### CdTe (zinc blende): the biaxial strain in the (110) plane needed for a target in-plane stress

This search finds the biaxial strain in the (110) plane that gives CdTe (zinc blende) an in-plane stress of 0.288 GPa, within 0.060 GPa. Each run is a Stillinger-Weber calculation in LAMMPS. Only the settings -1, -0.5, +0.5 and +1 % can be computed.

The first run, at -1 %, gives -0.559 GPa.

So far the result is too low. Because more stretching needs more tensile stress, the search moves to +0.5 %. The result there is 0.273 GPa.

The value falls within the tolerance, and no further runs are needed.